Among 11 crystals that contain phosphorus we look for a crystal whose elastic constant C13 is 43.77 GPa to within 1.00 GPa. Each candidate is calculated separately with PET-OMAD-S, using UPET 0.3.1.

The volume per atom of each candidate is known from earlier calculations and is listed below.

| candidate | volume per atom (Å³) |
|---|---|
| SrMg2AsP (P4mm) | 26.62 |
| AlIn3P4 (P3m1) | 24.11 |
| In8Sb4As3P (P3m1) | 30.96 |
| In3AsP2 (I-4m2) | 26.32 |
| Al5InAsP5 (R3) | 21.59 |
| Al6SbAs4P (R3) | 23.35 |
| AlIn3Sb3P (P3m1) | 30.74 |
| Ga3InB2P6 (P3m1) | 17.80 |
| AlB2AsP2 (I-4m2) | 14.95 |
| Ga2In3Sb4P (R3m) | 30.18 |
| Al2GaAsP2 (I-4m2) | 21.13 |

For crystals that contain phosphorus, earlier results suggest that a larger volume per atom usually comes with a lower elastic constant C13, so the choice follows that trend.

For Al2GaAsP2, chosen first, the result is 57.66 GPa. The last value is too high. Choosing a larger volume per atom leads to In3AsP2, with a volume per atom of 26.32 Å³, which gives 48.86 GPa. The last two points, taken on a straight line, give about 29.32 Å³ as the volume per atom for the target. The nearest remaining crystal is Ga2In3Sb4P, at 30.18 Å³, and it yields 26.14 GPa. A straight line through the last two results puts the target at a volume per atom of about 27.18 Å³. Of the remaining candidates, SrMg2AsP comes nearest (26.62 Å³) and gives 27.96 GPa. After four runs, the search stops. The guiding rule, applied to the results so far, calls for a volume per atom between 26.32 Å³ and 26.62 Å³, and no candidate that remains untried has a volume per atom in that interval. The nearest value was found for In3AsP2: 48.86 GPa.